I want to find the pressure at which BaTe (rock salt) has a band gap of 1.514 eV, within 0.009 eV. For this I use PBE+D3(BJ) in ABINIT. For this question I work with the settings 0, 1, 2 and 3 GPa only, because those are the ones at which a run can be done.

At 3 GPa I obtain 1.389 eV.
Since the first run sat at the edge of the range and fell short, I can only move in one direction. I take 1 GPa and obtain 1.509 eV.
That is within the tolerance, so I stop here.